Which of 13 point defects in crystals that contain gallium has a change in volume per atom of 0.61 %, within 0.10 %? This was determined by calculating the change in volume per atom of one candidate at a time in VASP with PBE+D3(BJ).

For each candidate, distance to the site's neighbours is already known from earlier calculations and is listed here:

| candidate | crystal structure | defect | mean distance to neighbours (Å) |
|---|---|---|---|
| Ga6In6TeSe9S2 | P31m | Bi-doped, cell of 24 atoms | 2.91 |
| Ga4TeSe2S | P3m1 | Sb-doped, cell of 32 atoms | 2.62 |
| GaInTe2 | P-6m2 | Cl-doped, cell of 32 atoms | 2.67 |
| Ga4SeS3 | P3m1 | I-doped, −2.4% biaxial strain in the (0001) plane, cell of 32 atoms | 2.75 |
| GaInTeSe | R3m | 14.3% I, −1.5% biaxial strain in the (0001) plane | 2.82 |
| GaIn3Se3S | P3m1 | Sn-doped, −1.6% biaxial strain in the (0001) plane, cell of 32 atoms | 2.73 |
| Ga4Te3S | P3m1 | P-doped, cell of 32 atoms | 2.41 |
| Ga3InTeSe3 | P3m1 | Al-doped, cell of 32 atoms | 2.47 |
| Ga4Te2SeS | P3m1 | P-doped, cell of 32 atoms | 2.39 |
| Ga2SeS | P3m1 | I-doped, cell of 32 atoms | 2.81 |
| GaInS2 | R3m | 7.14% Sb | 2.62 |
| GaIn3Se2S2 | P3m1 | Te-doped, cell of 32 atoms | 2.79 |
| GaSe | P6_3/mmc | Si-doped, cell of 32 atoms | 2.39 |

Previous results on point defects in crystals that contain gallium were used as a guide. For these, a larger distance to the site's neighbours has mostly been accompanied by a larger change in volume per atom.

A first calculation for I-doped Ga2SeS yields 1.85 %.

To bring the result down, Sb-doped Ga4TeSe2S was tried, having a smaller distance to the site's neighbours of 2.62 Å. It gives 0.64 %.

For Sb-doped Ga4TeSe2S, 0.64 % is obtained, close enough to 0.61 %, so the search ends after two runs.